The question here is at which thickness of a film with (110) faces the electron affinity of CdTe (zinc blende) reaches 3.732 eV, to within 0.020 eV. We answer it with LAK calculations in VASP 6.6.1. The geometries used here come from an earlier relaxation with PBE. We can run calculations at 4.7, 7, 9.3 and 11.7 Å and at no other settings.

The search begins with a run at 11.7 Å, giving 3.806 eV.

The first run used the setting at one end of the range, and its value came out too high. That leaves only the settings on one side, so 9.3 Å is tried next. It gives 3.727 eV.

This meets the target of 3.732 eV within the tolerance, so no further runs are needed.